Target: a transverse speed of sound of 1.96 km/s within 0.10 km/s, among 17 crystals of space group Pm-3m. Each candidate was calculated individually with PET-MAD-S 1.6 using UPET. For each candidate, the volume per atom is available from earlier calculations and is given in the following table.

<table>
<tr><th>candidate</th><th>volume per atom (Å³)</th></tr>
<tr><td>Sc3HfN4</td><td>11.323</td></tr>
<tr><td>BaSr3S4</td><td>29.138</td></tr>
<tr><td>LuY3N4</td><td>14.399</td></tr>
<tr><td>Na4Br3F</td><td>23.640</td></tr>
<tr><td>V4N3O</td><td>8.735</td></tr>
<tr><td>Y3InP4</td><td>22.731</td></tr>
<tr><td>V4C</td><td>12.351</td></tr>
<tr><td>La4Mg3InAg8</td><td>23.540</td></tr>
<tr><td>La4SbP3</td><td>29.333</td></tr>
<tr><td>Ti4BN3</td><td>9.955</td></tr>
<tr><td>Y3CdN</td><td>22.216</td></tr>
<tr><td>La3AlC</td><td>27.727</td></tr>
<tr><td>Sc3AgN</td><td>16.933</td></tr>
<tr><td>Hf3TaC4</td><td>12.074</td></tr>
<tr><td>CaSn3Te4</td><td>32.448</td></tr>
<tr><td>Ca3SbCl3</td><td>30.014</td></tr>
<tr><td>Hf4BC3</td><td>12.833</td></tr>
</table>

Within crystals of space group Pm-3m, earlier results link a larger volume per atom to a lower transverse speed of sound in most cases. The candidates were chosen on this basis. Starting with BaSr3S4, the transverse speed of sound comes out as 2.96 km/s. The value lies above the target. CaSn3Te4, whose volume per atom is larger at 32.448 Å³, was calculated next and gives 1.95 km/s. This crystal is the one sought, and the search ends after two runs.